We search for the thickness of a film with (001) faces that brings the surface energy of TiSi2 (Cmcm) to 1.936 J/m² ± 0.006 J/m². All runs use LDA in VASP 6.6.1. Only the settings 5.3, 7.1, 8.8 and 10.6 Å can be used.

A first calculation at 7.1 Å yields 1.969 J/m². Too high. A second run at 10.6 Å is needed to see the trend. It gives 1.917 J/m². Next is 8.8 Å, which lies between 7.1 Å and 10.6 Å, where the target is bracketed. It gives 1.940 J/m². That is close enough to 1.936 J/m². No further runs are needed.